At what biaxial strain in the (0001) plane does Co3Ni4Cu3 (P3m1) reach a maximum atomic spin moment of 1.615 μB, within 0.005 μB? I worked it out with PBEsol calculations in VASP 6.6.1. For this I'm restricted to runs at -3, -2, -1 and 0 %.

My first run was at 0 %, which gives 1.708 μB. With the first run placed at one end of the range of settings and its result too high, all remaining candidates lie on a single side. Among them, −2 % comes next, and it gives 1.642 μB. A straight line through the last two runs reaches the target at about −2.8 %. The nearest setting I can use is −3 %, which gives 1.612 μB. This is close enough to 1.615 μB, so no further runs were needed.